Finding the pressure that gives AlIn2AsP2 (P3m1) the wanted volume per atom

For AlIn2AsP2 (P3m1), the task is to tune the pressure until the volume per atom is 25.06 Å³ to within 0.04 Å³. The calculations were done with PBE in VASP 6.6.1. The calculations can only be done at 0, 0.5, 1 and 2 GPa. Any answer has to come from that set.

At 0 GPa, the first calculation comes out at 25.43 Å³. The current value is too high, and pressure lowers the volume per atom. That makes 1 GPa the sensible next step. It gave 25.04 Å³. That sits within the tolerance of the target, so no further runs are needed. Total: two runs. For exactly 25.06 Å³, interpolation between runs gives a setting of about 0.949 GPa.